The formation energy of 13 crystals that contain titanium is not yet known. One with −0.7591 eV/atom, within 0.1000 eV/atom, is wanted. They are calculated one at a time with PBE+rVV10L in VASP 6.6.1. The mean atomic mass of each candidate is listed below. These values are already known.

```
candidate         structure  mean atomic mass (u)
TiSn2Te6              P-3m1                116.77
TiMoSe4                Imma                 76.62
PbTiO3     cubic perovskite                 60.61
TiRuPb2O6              I4/m                 65.93
ZrTiSe4                Imma                 75.83
TiTeO                  P3m1                 63.82
TiTaW2               P4/mmm                149.12
TiWGe                  I4mm                101.45
TiNbC2               P4/mmm                 41.20
TiSn2Se6              P-3m1                 84.35
TiCoNiRu              F-43m                 66.64
Sr2TiRuO6              I4/m                 42.02
Sr2HfTiO6              P4mm                 49.76
```

Earlier results on crystals that contain titanium give a trend. Where the mean atomic mass is higher, the formation energy is mostly higher. The choice of candidate follows it.

The search starts with Sr2HfTiO6, whose formation energy is −3.3243 eV/atom. The value is too low. So the next pick is TiSn2Te6, whose mean atomic mass is higher, at 116.77 u. It gives −0.2746 eV/atom. By a straight line through the last two results, the target lies near a mean atomic mass of 106.12 u. TiWGe comes closest among the rest (101.45 u) and gives −0.2176 eV/atom. The rule of thumb fails for TiWGe, since the result moved away from the target. More than the mean atomic mass plays a role. The search goes on. To bring the value down, the next candidate is TiSn2Se6, whose mean atomic mass is lower at 84.35 u. The result is −0.5850 eV/atom. The linear estimate from the last two results is a mean atomic mass of about 76.25 u. Among the remaining candidates, TiMoSe4 is nearest, with 76.62 u. The result is −0.7079 eV/atom. This crystal is the one sought. No further candidates need checking.